Which biaxial strain in the (10-10) plane gives Mg2TiSiO6 (R3) the in-plane stress we want?

Using rigid-ion Morse in LAMMPS, I look for the biaxial strain in the (10-10) plane at which the in-plane stress of Mg2TiSiO6 (R3) equals 4.92 GPa, within 0.50 GPa. Runs are available at -1.6, -0.8, +0.8 and +1.6 % and at no other setting.

I start at +0.8 % and get 2.45 GPa. With the value too low, I look at what we know: more stretching needs more tensile stress. This points me to +1.6 %, and that run gives 4.65 GPa. This meets the target of 4.92 GPa within the tolerance, and the search stops.